This search goes through 14 crystals of space group Pmmm to find one with a density of 5.67 g/cm³, within 0.20 g/cm³. The density is calculated with PBE in VASP, one candidate at a time. The following table shows the mean atomic mass of each candidate, known in advance.

| candidate | mean atomic mass (u) |
|---|---|
| InSbO2 | 67.1 |
| Mg2C | 20.2 |
| BaBr | 108.6 |
| NaC4 | 14.2 |
| LiSi2N2 | 18.2 |
| Rb2P2Te | 72.1 |
| Ge5Sn | 80.3 |
| LiTmH4 | 30.0 |
| Ga2PN | 46.1 |
| BAs | 42.9 |
| AlSiN | 23.0 |
| Hf2H3 | 72.0 |
| AlCu3 | 54.4 |
| GaAs | 72.3 |

Here a trend helps: among crystals of space group Pmmm, a higher mean atomic mass mostly goes with a higher density, according to earlier results. This guides which candidate to try next. Starting with Ge5Sn, the calculation yields 6.29 g/cm³. The value lies above the target. A crystal with a lower mean atomic mass is therefore next: Hf2H3, whose mean atomic mass is 72.0 u. It gives 8.29 g/cm³. Contrary to expectation, Hf2H3 moved the result away from the target. The mean atomic mass alone does not decide the outcome, and the search goes on. Because the result is too high, we choose LiTmH4, whose mean atomic mass of 30.0 u is lower. Its result is 5.58 g/cm³. This crystal matches the target, which ends the search after three runs.